At what share of Ni replaced by Ir does the density of Ni2SiGe (Pmm2) come to 8.26 g/cm³, give or take 0.40 g/cm³? This search answers the question with PBE calculations run in CP2K 2026.2. Runs are available at 0, 25, 50, 75 and 100 % and at no other settings.

The first run, at 25 %, gives 8.90 g/cm³. The value lies above the target. One point does not show the direction of change, so we try 50 % next and get 10.71 g/cm³. Because the last step moved the result away from the target, we go the other way, to 0 %. The result is 7.12 g/cm³. The target of 8.26 g/cm³ is bracketed by the results of the adjacent settings 0 % and 25 %, and neither result lies within the tolerance. This ends the search without a match. The best available is 25 %, with 8.90 g/cm³, while a straight line between the two results gives about 16 % as the setting that would reach the target.